A screen of crystals of space group P6_3/mmc for a chosen mean nearest-neighbour distance

Using VASP with rev-vdW-DF2, we go through 10 crystals of space group P6_3/mmc, one at a time, to find a mean nearest-neighbour distance of 2.6392 Å within 0.0400 Å. Below, each candidate is listed with its mean atomic mass, which we already know.

```
candidate  mean atomic mass (u)
ScN                        29.5
WMoN2                      77.0
BiF5                       50.7
Zr2GaC                     66.0
SnS2                       60.9
Mn2BiP2                    76.2
SbF5                       36.1
AsF5                       28.3
Ta2Al3Ir                  105.8
PF5                        21.0
```

Among crystals of space group P6_3/mmc, a higher mean atomic mass has mostly gone with a larger mean nearest-neighbour distance in earlier results, which helps us decide what to try.

For BiF5, the first candidate, we obtain 1.9984 Å.

We need to go up, so we try a higher mean atomic mass: Ta2Al3Ir at 105.8 u, which gives 2.6312 Å.

That matches the target of 2.6392 Å, so this is the crystal we were looking for, found after two runs.